Search for a chosen maximum zone-centre phonon frequency without LO shift among crystals of four elements

The search looks among 9 crystals of four elements for one with a maximum zone-centre phonon frequency without LO shift of 667.9 cm⁻¹, within 9.0 cm⁻¹. Each candidate is calculated in turn with SevenNet-0 in SevenNet 0.13.0.

The volume per atom of every candidate is known from earlier calculations. It is listed in the following table.

| candidate | volume per atom (Å³) |
|---|---|
| ZnIn6GeN8 (P3m1) | 15.03 |
| HfSi2GeO8 (I-4) | 9.46 |
| Sc2ZrPbO6 (R32) | 13.16 |
| Mg3AlInO6 (R3m) | 12.26 |
| LaSc2AlO6 (P4/mmm) | 13.54 |
| GaIn3Sb2P2 (R3m) | 29.62 |
| SrCa2Ti3O9 (Amm2) | 12.04 |
| SrLaInO4 (I4mm) | 15.71 |
| La2VAlO6 (P4/mmm) | 11.76 |

For crystals of four elements, earlier results link a larger volume per atom with a lower maximum zone-centre phonon frequency without LO shift in most cases. The choice of the next candidate followed this rule.

1. The first candidate is HfSi2GeO8. Its maximum zone-centre phonon frequency without LO shift is 889.7 cm⁻¹.
2. The value is too high. The search moves to a larger volume per atom. ZnIn6GeN8, with 15.03 Å³, gives 581.1 cm⁻¹.
3. From the last two results, a linear estimate gives a volume per atom of about 13.46 Å³. The next candidate is LaSc2AlO6, with 13.54 Å³. It gives 672.2 cm⁻¹.

This is the crystal that was looked for. No further crystals were checked.